### On the strain along [100] under uniaxial stress required for a prescribed volume per atom of Rb2PbO3 (Cmcm)

At which strain along [100] under uniaxial stress does the volume per atom of Rb2PbO3 (Cmcm) come to 21.039 Å³, within 0.020 Å³? This is determined from PBE+D3 calculations carried out in SIESTA 5.4.2. The set of settings at which runs are possible is limited to -0.8, 0, +0.8 and +1.6 %.

The initial run is made at 0 % and yields 21.136 Å³. The current value is too high. It is known that stretching a crystal usually gives it more volume. The search therefore moves to -0.8 %, which yields 21.036 Å³. The result is within the tolerance, so the search is complete after two runs.